Which of 8 germanium-doped crystals that contain tungsten has a substitution energy of 1.06 eV within 0.10 eV is determined by r2SCAN calculations in the unnamed plane-wave code, one candidate at a time. Each candidate's change in volume per atom, as obtained in earlier calculations, is given in the table.

```
candidate  crystal structure                                                               defect  change in volume (%)
RuWSi                  P-62m                                           Ge-doped, cell of 27 atoms                  0.59
AlGaW2B2                Amm2                                           Ge-doped, cell of 30 atoms                  0.22
W2Mo3Si3                Ibam                                           Ge-doped, cell of 32 atoms                  0.55
WC                      Immm  Ge-doped, −1.5% biaxial strain in the (110) plane, cell of 32 atoms                  3.59
WSi2                  P6_222                                           Ge-doped, cell of 27 atoms                  0.71
Nb2WSi3C6               P3m1                                           Ge-doped, cell of 48 atoms                  3.19
CrAl10W                 P312                                           Ge-doped, cell of 36 atoms                  0.17
HfTiW2Si4                 Pm                                           Ge-doped, cell of 32 atoms                  0.54
```

For germanium-doped crystals that contain tungsten, earlier results show changes in volume per atom and substitution energies rising together in most cases, and the choice of candidates follows this.

The search begins with Ge-doped RuWSi, at 1.17 eV.

Since the value exceeds the target, Ge-doped HfTiW2Si4 follows, with a smaller change in volume per atom (0.54 %) and a result of 0.62 eV.

The result is too low. Next is Ge-doped W2Mo3Si3, whose change in volume per atom is larger (0.55 %), giving 1.12 eV.

This lies within tolerance, so this crystal is the one sought.